Selection from crystals of space group P-6m2 that contain oxygen by density

Calculations with PBE+D3(BJ) in GPAW were made, one candidate at a time, to find which of 9 crystals of space group P-6m2 that contain oxygen had a density of 7.476 g/cm³ within 0.100 g/cm³.

The mean atomic mass of each candidate was already known and is listed below.

\begin{tabular}{lr}
\hline
candidate & mean atomic mass (u) \\
\hline
WMoS2O2 & 63 \\
VWO4 & 50 \\
TiWO4 & 49 \\
TaAlO4 & 45 \\
NbWO4 & 57 \\
VBiSe2O2 & 75 \\
NbVO4 & 35 \\
IrWO4 & 73 \\
TaWO4 & 71 \\
\hline
\end{tabular}

Earlier results for crystals of space group P-6m2 that contain oxygen showed that those with a higher mean atomic mass mostly had a higher density. This guided the choice of candidates. TaAlO4 came first and gave a density of 6.655 g/cm³. The result was too low. Next came VWO4, with a higher mean atomic mass of 50 u, which gave 7.498 g/cm³. This one fell within the tolerance and was taken as the result of the search for 7.476 g/cm³.